We used UPET with PET-OMAD-S+D3(BJ) to work out which biaxial strain in the (100) plane gave ZrSiO4 (I4_1/amd) a mean nearest-neighbour distance of 1.7117 Å, allowing 0.0010 Å either way. Only the settings -1.5, 0, +1.5 and +3 % are admissible for the calculations.

At 0 %, the starting point, the calculation gave 1.7086 Å. Since stretching a crystal usually moves its atoms apart, and our value was too low, we went to +1.5 % next. It came out at 1.7151 Å. So the search ended without a setting that hit 1.7117 Å. The results for 0 % and +1.5 % sat on either side of it, and no setting lay between those two. Neither was within the tolerance. The nearer was 0 %, giving 1.7086 Å. By linear interpolation the target would have been reached at about +0.7 %.